**Ta2NbN3 (P-6): setting the strain normal to the plane by biaxial strain in the (10-10) plane**

We look for the biaxial strain in the (10-10) plane that gives Ta2NbN3 (P-6) a strain normal to the plane of 1.574 %, to within 0.100 %. Each run is a PBEsol calculation in VASP. We may pick from -2, -1, +1 and +2 %. No other setting can be run.

The search begins at +2 %, with a result of -1.356 %. We know that a crystal that is stretched in a plane usually gets thinner across it. The current value is too low. This points to -1 % as the next setting. The result is 0.730 %. A straight line through the last two runs reaches the target near -2.2 %. The closest available setting is -2 %. It gives 1.511 %. Close enough. The target of 1.574 % is reached, and the search ends after three runs.